### Screening crystals that contain aluminium for a required formation energy

Among 11 crystals that contain aluminium, we want the one whose formation energy lies within 0.01 eV/atom of -2.37 eV/atom. We calculate the formation energy for one candidate at a time with PBEsol+D3(BJ), using GPAW. Earlier calculations give the following values of mean nearest-neighbour distance for the candidates:

```
candidate    structure  mean nearest-neighbour distance (Å)
Al2GaAsP2         P3m1                               2.3662
AlAu2           I4/mmm                               2.6962
AlSb       zinc blende                               2.6371
GaAlP2           I-42d                               2.3516
AlGa2As2P        I-4m2                               2.4013
Cs2NaAlH6        Fm-3m                               2.0774
AlGaIn2P4        P-42m                               2.4004
Al2SbP           P-4m2                               2.4491
AlInO3             R3c                               1.9281
AlAuTe2          I-42d                               2.6287
Al3AsP2           P3m1                               2.3657
```

Among crystals that contain aluminium, a larger mean nearest-neighbour distance has mostly gone with a higher formation energy in earlier results, and this guides which candidate to try next. The calculation for Al2SbP, our first candidate, returns -0.21 eV/atom. To bring the value down toward the target, we try a smaller mean nearest-neighbour distance. AlInO3, at 1.9281 Å, gives -2.37 eV/atom. This crystal falls within the tolerance of the target, so the search ends with it.